Screening crystals that contain scandium by elastic constant C11

Using the unnamed code with r2SCAN, we calculate the elastic constant C11 of 10 crystals that contain scandium, one at a time, looking for a value of 345.51 GPa within 10.00 GPa. Earlier calculations have already provided the volume per atom for all the candidates, which are listed here.

| candidate | structure | volume per atom (Å³) |
|---|---|---|
| ScN | rock salt | 11.38 |
| ScSe | NiAs type | 20.65 |
| YSc2InN4 | I4/mmm | 12.59 |
| Sc2AlCo | P4/mmm | 17.66 |
| ScIr2 | cubic Laves | 16.60 |
| ScSbO4 | I-4 | 26.62 |
| MgSc2HfO6 | R3 | 11.58 |
| Sc2AlBiO6 | R3 | 11.90 |
| ScAl3O6 | R3 | 9.21 |
| LaScIn2O6 | P-6m2 | 14.70 |

In earlier results for crystals that contain scandium, crystals with a larger volume per atom have usually had a lower elastic constant C11. The search makes use of this trend.

1. The search begins with LaScIn2O6, for which the result is 190.76 GPa.
2. The result is below the target, so we move to a crystal with a smaller volume per atom. We choose ScAl3O6 (9.21 Å³), which gives 434.77 GPa.
3. A straight line through the last two results puts the target at a volume per atom of about 11.22 Å³. Of the remaining candidates, ScN comes nearest (11.38 Å³), and it gives 417.02 GPa.
4. Since the value is too high, we try YSc2InN4, whose volume per atom is larger at 12.59 Å³. The result is 337.56 GPa.

That matches the target of 345.51 GPa within the tolerance, and the search is complete after four runs.